Calculations with MACE-MPA-0 in MACE were performed for one candidate at a time, to identify which of 12 crystals of space group Pm-3m has an elastic constant C44 of 91 GPa within 7 GPa. The table below lists the volume per atom of each candidate as known from earlier calculations.

| candidate | volume per atom (Å³) |
|---|---|
| Sc3HfN4 | 11.41 |
| Ba4Se3S | 36.29 |
| MgCo3C | 10.72 |
| La3InN | 26.78 |
| Fe3PdN | 11.29 |
| TaV3C4 | 9.62 |
| Sc3InN | 17.93 |
| Yb3SnO | 21.99 |
| Y3InN | 22.63 |
| Sn | 29.20 |
| HfTa3C4 | 11.45 |
| VFe3N | 10.46 |

For crystals of space group Pm-3m, earlier results indicate that the elastic constant C44 tends to be lower when the volume per atom is larger. This was used to select the next candidate.

1. First, MgCo3C was calculated. The result is 67 GPa.
2. Since the value falls short of the target, TaV3C4 was taken next because of its smaller volume per atom of 9.62 Å³. The result is 144 GPa.
3. To lower the result, a candidate with a larger volume per atom was selected: VFe3N, with 10.46 Å³. It gives 88 GPa.

This crystal is the one sought, and the search ends after three runs.